### Finding the pressure that gives NaSbF6 (Fm-3m) a wanted minimum direct gap

Calculations with r2SCAN in GPAW are used to determine the pressure at which the minimum direct gap of NaSbF6 (Fm-3m) comes to 6.563 eV, within a tolerance of 0.020 eV. The calculations, however, can only be carried out at 0, 1.5, 3 and 6 GPa, and at no other settings.

At 0 GPa, the initial run gives a value of 6.465 eV. The first run already used a setting at one end of the available range, and its value came out too low. Only settings on one side of it are therefore left to try, so the search moves on to 3 GPa, which gives 6.639 eV.

A straight line through the last two runs reaches the target at about 1.7 GPa. The nearest available setting is 1.5 GPa, and there the result is 6.557 eV. Since this is within the tolerance, no further runs are needed, and the search ends after three runs.